MgSe (rock salt): setting the mean nearest-neighbour distance through the choice of thickness of a film with (001) faces

The aim was a mean nearest-neighbour distance of 2.656 Å for MgSe (rock salt), to within 0.001 Å, by adjusting the thickness of a film with (001) faces. The calculations used MACE-MPA-0+D3(BJ) in MACE 0.3.16. Runs are possible at 8.2, 10.9, 13.6 and 16.3 Å and at no other settings.

At 16.3 Å, the calculation gives 2.670 Å. Since the starting point was an extreme setting and the result was too high, the search can only move in one direction. The next candidate is 13.6 Å, and it yields 2.664 Å. The direction was correct but the step too short, so I went on to 10.9 Å, which gave 2.656 Å. This meets the target within the tolerance. The search is complete after three runs.